### Screening films with (11-20) faces that contain arsenic for minimum direct gap

Which of 8 films with (11-20) faces that contain arsenic has a minimum direct gap of 0.562 eV, to within 0.050 eV? The minimum direct gap is obtained candidate by candidate from PBEsol calculations in VASP.

From earlier calculations, the candidates have the following values of mean nearest-neighbour distance.

| candidate | crystal structure | film | mean nearest-neighbour distance (Å) |
|---|---|---|---|
| GaIn4Sb3As2(11-20) | R3m | 6.7 Å | 2.677 |
| Al2GaAsP2(11-20) | P3m1 | 7.8 Å | 2.354 |
| AlGa4As3P2(11-20) | R3m | 5.9 Å | 2.383 |
| Al2AsP(11-20) | P3m1 | 7.9 Å | 2.359 |
| Ga3As2P(11-20) | P3m1 | 3.9 Å | 2.347 |
| Al2BiAs(11-20) | P3m1 | 6.4 Å | 2.520 |
| Ga3In2As5(11-20) | R3m | 6.2 Å | 2.499 |
| AlGa2AsP2(11-20) | P3m1 | 7.8 Å | 2.350 |

Earlier results for films with (11-20) faces that contain arsenic show that those with a larger mean nearest-neighbour distance mostly have a smaller minimum direct gap. This trend guides the choice of candidates. The search begins with Ga3As2P(11-20), whose minimum direct gap comes out as 1.805 eV. As the result exceeds the target, the next candidate has a larger mean nearest-neighbour distance. This is GaIn4Sb3As2(11-20), at 2.677 Å, which gives 0.457 eV. As the result falls short of the target, the next candidate has a smaller mean nearest-neighbour distance. This is Al2BiAs(11-20), at 2.520 Å, which gives 0.549 eV. The result matches the target of 0.562 eV within the tolerance, so this is the crystal that was looked for.